The aim of this search is to find which of 11 crystals of four elements has a Debye temperature of 637 K, within 20 K. The Debye temperature is calculated for one candidate at a time with SevenNet-0+D3(BJ) in SevenNet 0.13.0. The mean atomic mass of each candidate is already known and is listed in the following table.

| candidate | mean atomic mass (u) |
|---|---|
| Al2GaB3N6 (Cm) | 20.0 |
| KLaHf2O6 (Pmm2) | 63.1 |
| Cd4TeSeS2 (P3m1) | 90.0 |
| ScGa2BiO6 (R3) | 48.9 |
| CsSnI2Br (Imma) | 117.1 |
| ScTaPb2O6 (Amm2) | 73.6 |
| MgGa4CdO8 (F-43m) | 38.8 |
| Na3AlGeSe (Ima2) | 41.3 |
| NbAlPb2O6 (Pmm2) | 63.0 |
| Mg4SiSnO8 (F-43m) | 26.6 |
| Lu2AlGaO6 (Cm) | 54.3 |

Among crystals of four elements, earlier results indicate that a higher mean atomic mass mostly goes with a lower Debye temperature. The selection of candidates is guided accordingly.

The search started from Al2GaB3N6, for which the calculated Debye temperature is 869 K. As the value is too high, the search moved to a higher mean atomic mass, taking ScGa2BiO6 (48.9 u). The outcome was 437 K. Joining the last two results by a straight line gives a mean atomic mass of about 35.5 u for the target. Among those left, MgGa4CdO8 (38.8 u) is nearest, and its result was 466 K. Since the value falls short of the target, the next candidate was chosen with a lower mean atomic mass. This is Mg4SiSnO8, at 26.6 u, and the result was 646 K. This crystal meets the requirement, and the search is accordingly closed.